rev-vdW-DF2 calculations in VASP 6.6.1, one candidate at a time, seek a volume per atom of 23.31 Å³ (within 0.40 Å³) among 10 crystals of space group P4/nmm that contain oxygen.

Known mean atomic mass of the candidates:

```
candidate	mean atomic mass (u)
CuGeO2	42.0
ZnCuO2	40.2
ZnCdO2	52.4
Cd2FeClO3	52.0
ZnSn2O3	58.5
ZnPb2O3	88.0
LaSnO	91.2
CdPbO2	87.9
ZnGe2O3	43.1
BaSn2O3	70.5
```

For crystals of space group P4/nmm that contain oxygen, earlier results link a higher mean atomic mass mostly to a larger volume per atom. The search uses this to choose candidates.

Starting with ZnCdO2 gives 14.33 Å³.

To bring the value up, LaSnO with a higher mean atomic mass (91.2 u) is calculated next: 23.19 Å³.

With the result inside the tolerance of the target, this crystal is the one sought. The search took two runs.